The aim is to find the biaxial strain in the (001) plane at which Na2WO4 (spinel) has a band gap of 4.78 eV, to within 0.01 eV. Calculations were performed with PBE using VASP 6.6.1. Calculations are available only at the following settings: 0, +0.8, +1.6 and +2.4 %.

The search begins at 0 %, where the result is 4.92 eV. The search began at the end of the range of settings. That result exceeded the target, which leaves settings in only one direction. Accordingly, +1.6 % followed, with a result of 4.83 eV. A straight line through the last two runs reaches the target at about +2.49 %. The nearest available setting is +2.4 %, which gives 4.78 eV. This is within the tolerance, and the search ends here.